The aim is to identify one of 15 crystals of two elements with a band gap of 3.30 eV, accurate to 0.20 eV, and B3LYP calculations in VASP 6.6.1 are carried out candidate by candidate. The crystal structures used here had previously been relaxed with PBEsol. The mean atomic mass of every candidate is already known and is listed in the following table.

| candidate | structure | mean atomic mass (u) |
|---|---|---|
| CdSe | wurtzite | 96 |
| CaF2 | fluorite | 26 |
| SnO2 | P4_2/nmc | 50 |
| Si3N4 | P31c | 20 |
| Si3N4 | P6_3/m | 20 |
| Sb2O3 | Pccn | 58 |
| Li3As | P6_3/mmc | 24 |
| Bi2O3 | Pccn | 93 |
| Ge3N4 | P6_3/m | 39 |
| Ba5P4 | Pnma | 90 |
| GaSb | wurtzite | 96 |
| As2O3 | Pccn | 40 |
| Ge3N4 | Fd-3m | 39 |
| SiO2 | P3_121 | 20 |
| PbTe | rock salt | 167 |

Since earlier results for crystals of two elements show that those with a higher mean atomic mass mostly have a smaller band gap, the mean atomic mass of each candidate offered a guide to where its band gap would lie.

1. Si3N4 (P31c) is taken as the first candidate and yields 6.67 eV.
2. Because the last value is too high, Ba5P4 is chosen next for its higher mean atomic mass of 90 u, yielding 2.22 eV.
3. The linear estimate points to a mean atomic mass of about 73 u, and among the crystals still available Sb2O3, at 58 u, lies closest. It gives 3.42 eV.

The crystal thus satisfies the requirement, and the search concluded after three runs.